Calculations with PBEsol in VASP are used to identify the pressure that brings the volume per atom of SnSiO4 (P2) to 13.4 Å³, within 0.2 Å³. Results can be obtained at 0, 1.5, 3 and 6 GPa, and at no other settings.

At 0 GPa, the first run produces a value of 14.0 Å³. The result so far is too high. The relation that pressure lowers the volume per atom determines the side on which the search continues, and the calculation at 3 GPa yields 12.9 Å³. The last two runs, joined by a straight line, indicate the target at roughly 1.6 GPa. The closest setting that can be used is 1.5 GPa, where the result is 13.4 Å³. The target is thereby reached within the tolerance, and the search closes after three runs.